For Ta3NbO10 (Pm), the biaxial strain in the (001) plane is sought at which the minimum direct gap equals 3.38 eV, with a tolerance of 0.01 eV. The values are obtained from calculations with r2SCAN in the unnamed code. The atomic positions and cell shapes were taken from earlier relaxations carried out with LDA. Calculations can be performed only at the following settings: 0, +1.2, +2.4 and +3.6 %.

The starting point is +1.2 %, which gives 3.32 eV.

The result lies below the target. Since one run alone does not show which way to go, a further calculation follows at 0 %. It yields 3.38 eV. The target is thereby reached within the tolerance, and the search closes after two runs.